Which of 13 crystals of three elements has an effective electron mass of 0.53 mₑ, within 0.02 mₑ? We calculate the effective electron mass for one candidate at a time, with HSE06 in the unnamed plane-wave code. The table below shows the band gap for each candidate, taken from earlier calculations.

| candidate | band gap (eV) |
|---|---|
| Zn2HgSe3 (P1) | 1.0 |
| LuGaO3 (R-3c) | 5.6 |
| LaTaO4 (Pbca) | 4.1 |
| LiScO2 (R-3m) | 5.3 |
| Zn2SeO (P-4m2) | 1.5 |
| BaTiO3 (Amm2) | 3.9 |
| TeSeO6 (R-3) | 2.7 |
| MgHgTe2 (I-42d) | 1.6 |
| LaSbO3 (R3m) | 4.8 |
| GdGaO3 (R3c) | 5.6 |
| GdGa3O6 (C2/m) | 4.4 |
| Ba4MgO5 (I4/m) | 3.6 |
| Ga7InSb8 (F-43m) | 0.6 |

Among crystals of three elements, a larger band gap mostly goes with a larger effective electron mass, as earlier results show. This guides our next pick.

1. First we calculate BaTiO3. We get 0.79 mₑ.
2. Too high. MgHgTe2 has a smaller band gap, 1.6 eV. Its result is 0.12 mₑ.
3. Fit a straight line to the last two results. The target sits at a band gap of about 3.0 eV. TeSeO6, with 2.7 eV, is the best match left and yields 0.55 mₑ.

This crystal fits the target of 0.53 mₑ. We end the search here.